The workflow varies the biaxial strain in the (100) plane for YVO4 (I4_1/amd). It stops when the calculated minimum direct gap is within 0.006 eV of 2.928 eV. All runs use LDA in VASP 6.6.1. The calculations start from structures that had already been relaxed with HSE06. The available settings are limited to -2, -1, 0, +1 and +2 %.

At -2 %, the first run gives 2.969 eV. The first run used the setting at one end of the range, and its value is too high. Only settings on one side of it remain. The next run uses -1 %. It gives 2.930 eV. This value lies within the tolerance. The search is complete after two runs.